Screening crystals that contain oxygen by effective electron mass

Among 11 crystals that contain oxygen, we looked for one with an effective electron mass of 0.361 mₑ, allowing 0.010 mₑ, and evaluated the candidates one by one with PBE+D3(BJ) in Quantum ESPRESSO. We took structures that had already been relaxed with PBEsol.

For each candidate the minimum direct gap is already known from earlier calculations:

```
candidate	structure	minimum direct gap (eV)
SiGe2SnO8	C2	3.01
MgZnO2	Pmn2_1	1.91
AlInCdO4	R3m	1.17
AlGaIn2O6	R3	2.25
Al2GaInO6	R3	3.42
In2SiGeO7	Cm	2.59
BaSrO4	Pmn2_1	2.91
Al3InO6	R3	3.81
Si3GeO8	P2/m	3.92
Na6S5O	P31m	1.29
LuAlGa2O6	Cm	3.04
```

The choice is guided by earlier results for crystals that contain oxygen, in which a larger minimum direct gap mostly came with a larger effective electron mass.

The search began with Si3GeO8, with a result of 0.465 mₑ. Too high, so a smaller minimum direct gap was needed next. Al2GaInO6, with a minimum direct gap of 3.42 eV, yields 0.303 mₑ. The last two results, taken on a straight line, call for a minimum direct gap near 3.60 eV, and the best match remaining, Al3InO6 with 3.81 eV, gives 0.365 mₑ. That is close enough to the target, 0.361 mₑ, and the search ends with this crystal after three runs.